**Ba3N (P6_3/mcm): adjusting strain along [0001] under uniaxial stress to reach a required transverse strain**

Problem: determine the strain along [0001] under uniaxial stress that gives Ba3N (P6_3/mcm) a transverse strain of −0.08 % ± 0.01 %. Method: PBE+D3, as run in CP2K. The setting can take only the values -1, -0.5, +0.5 and +1 %, and each run uses one of these.

At −0.5 %, the starting point, the result is 0.05 %. Result so far: too high. Physical basis for the next step: a crystal that is stretched in one direction usually shrinks across it. Next setting: +1 %, giving −0.08 %. This is within the tolerance, so the search ends.